We search for the strain along [0001] under uniaxial stress that brings the minimum direct gap of AlGa3P4 (P3m1) to 1.260 eV, within 0.010 eV, using PBEsol calculations in FLEUR MaX-R8.1. Results can be obtained for -2, -1, 0, +1 and +2 %, but not for intermediate or other settings.

The first run, at 0 %, gives 1.430 eV.

This lies above the target. To find the direction, a second run is made at +1 %, which gives 1.498 eV.

Fitting a straight line to the last two runs puts the target near −2.5 %. At −2 %, the nearest available setting, the result is 1.259 eV.

The result meets the target of 1.260 eV within tolerance, so the search stops here, after three runs.